# Control of the pressure of Fe (fcc) by volume per atom

We sought the volume per atom at which the pressure of Fe (fcc) reaches −1 GPa, within 3 GPa, using PBE calculations in VASP 6.6.1. No setting other than 9.453, 9.856, 10.257, 10.686, 10.802, 10.815, 11.004, 11.251, 11.509 and 12.061 Å³ is accessible to the calculations.

The starting point was 11.509 Å³, which gave −25 GPa.

So far the result is too low. It is known that a smaller volume means a higher pressure. The search therefore moves to 10.815 Å³. There the value is −14 GPa.

A straight line through the last two runs reaches the target at about 9.995 Å³. The nearest available setting is 9.856 Å³, which gave 12 GPa.

The last two runs define a straight line that meets the target at roughly 10.335 Å³. The nearest setting we could use was 10.257 Å³, and it gave −1 GPa.

This lies within the tolerance of the target value. No further runs are needed.

The following table summarizes every run in the sequence in which it was carried out.

```
volume per atom (Å³),pressure (GPa)
11.509,-25
10.815,-14
9.856,12
10.257,-1
```